Consider Pb2Bi2Se5 (P-3m1). Calculations with PBEsol in GPAW are used to find the biaxial strain in the (0001) plane at which its band gap equals 0.293 eV, to within 0.008 eV. We start from structures that had already been relaxed with rev-vdW-DF2. In this exercise the calculations can be carried out only at the settings -2, -1, 0, +1 and +2 %, so the answer must be chosen from among these values.

Starting at −2 %, we find 0.372 eV.

The value from the first run, made at an extreme setting, is too high. Because no setting lies further out on that side, the search must turn toward the others, and the next run, with −1 %, gives 0.336 eV.

From a linear estimate through the last two runs, the target should lie near +0.2 %. The closest setting on offer is 0 %, which gives 0.297 eV.

This is within the tolerance of the target, so the search ends here.